Target: a lattice parameter a of 4.2210 Å for Au2HgSn (P-6m2), within 0.0020 Å. Setting varied: pressure. Method: LDA in VASP. The data set covers 0, 0.5, 1 and 2 GPa and no other settings.

At 1 GPa, the first run gives 4.2375 Å.

So far the result is too high. We know that pressure usually shortens the lattice parameters. This points to 2 GPa, which gives 4.2214 Å. This matches the target of 4.2210 Å within the tolerance. The search stops after two runs.